### Which strain along [0001] under uniaxial stress gives CrSi2 (P6_422) the minimum direct gap we want?

We want to know at which strain along [0001] under uniaxial stress the minimum direct gap of CrSi2 (P6_422) comes to 0.630 eV, allowing 0.006 eV either way. optB88-vdW calculations in CP2K will tell us. All calculations start from structures relaxed beforehand with PBEsol. You can only run the calculation at the following settings: -1.2, 0, +1.2 and +2.4 %.

We start at 0 % and get 0.618 eV. That is too low. One run does not show which way to go, so the second run is at -1.2 %. It gives 0.590 eV. That moved away from the target. We therefore turn around and try +1.2 %, which gives 0.649 eV. The search ends without a match. The target of 0.630 eV lies between the results for 0 % and +1.2 %, which are neighbours among the available settings, and both miss the tolerance. Of the two, 0 % comes closest with 0.618 eV. Drawing a straight line between them puts the target at about +0.5 %.